A target band gap among crystals of space group P-42m

Among 15 crystals of space group P-42m, we search for one whose band gap is 0.91 eV within 0.10 eV. The candidates are calculated one by one with r2SCAN, using VASP 6.6.1.

Earlier calculations provide the formation energy of every candidate, as summarized in the following table.

| candidate | formation energy (eV/atom) |
|---|---|
| HfSn3O8 | -2.26 |
| Si6SnC | 0.31 |
| Si6SnPb | 0.21 |
| Zr3HfO8 | -3.80 |
| CaBe6CdS8 | -1.11 |
| Mg3Zn3As4 | -0.32 |
| Sc2GaInN4 | -1.08 |
| GaIn3Tl4Se8 | -0.67 |
| Zn4Te2SeS | -0.69 |
| Mg3Sb2As2P2 | -0.18 |
| Na2HgI4 | -1.08 |
| In4SbAs2P | -0.32 |
| Cd4TeSe2S | -0.70 |
| MgZn2As2P4 | 0.01 |
| YAl2GaN4 | -1.25 |

In crystals of space group P-42m, as earlier results show, the band gap mostly decreases as the formation energy becomes higher. This served as our guide in the search.

The search begins with CaBe6CdS8. Its band gap is 3.41 eV.

Too high, so we move to a higher formation energy. The candidate Si6SnC has 0.31 eV/atom and gives 0.00 eV.

A straight-line estimate through the latest two results gives a formation energy of about -0.07 eV/atom. Of the candidates not yet calculated, MgZn2As2P4 lies nearest, at 0.01 eV/atom, and yields 0.00 eV.

To bring the value up, we take GaIn3Tl4Se8, which has a lower formation energy (-0.67 eV/atom). This gives 0.99 eV.

This is the crystal we were looking for, so the search ends here.